Which of 10 crystals that contain cobalt has a degree of spin polarisation near the Fermi level of 56 %, within 2 %? The degree of spin polarisation near the Fermi level is calculated for one candidate at a time with revPBE in VASP 6.6.1. Structural relaxation preceded the calculations and was done with PBE.

The table lists the known mean atomic mass of every candidate.

| candidate | mean atomic mass (u) |
|---|---|
| Co3Rh (Cu3Au type) | 70 |
| Fe2CoCu (Pmmm) | 59 |
| CoPdB (Fmmm) | 59 |
| Co3Rh (Cmmm) | 70 |
| FeCoB (Fmmm) | 42 |
| MnCoPd2 (Pmmm) | 82 |
| Co3Rh (P-6m2) | 70 |
| MnCoB (Fmmm) | 42 |
| CoRuB (Fmmm) | 57 |
| Al4CoNi2Pt (I4/mmm) | 60 |

Candidates are selected according to a trend among crystals that contain cobalt: earlier results show that a higher mean atomic mass mostly goes with a higher degree of spin polarisation near the Fermi level.

Starting with FeCoB, the result is 26 %.

Too low, so the search turns to a higher mean atomic mass, choosing Al4CoNi2Pt (60 u), which gives 20 %.

The result for Al4CoNi2Pt moved away from the target, against the rule of thumb, so mean atomic mass is not the only factor. To raise the result, MnCoPd2, with a higher mean atomic mass of 82 u, is calculated next: 65 %.

Too high, so the search turns to a lower mean atomic mass, choosing Co3Rh (Cu3Au type) (70 u), which gives 57 %.

This crystal is therefore the one sought, and the search ends.